At which pressure does the minimum direct gap of NaBr (rock salt) reach 5.525 eV? A deviation of 0.040 eV is allowed. The runs use HSE06 in VASP. These calculations used fixed structures. They had been relaxed earlier with PBE. The settings at which a calculation may be performed are restricted to 0, 2, 4, 6 and 8 GPa.

A first calculation at 0 GPa gives 5.274 eV. The first value was too low. It came from a setting at the end of the range. Every other setting lies on the same side. We try 4 GPa and get 5.769 eV.

Draw a straight line through the last two results. It meets the target near 2.0 GPa. The closest setting is 2 GPa, which gives 5.546 eV. This result is within the tolerance. In total the search used three runs.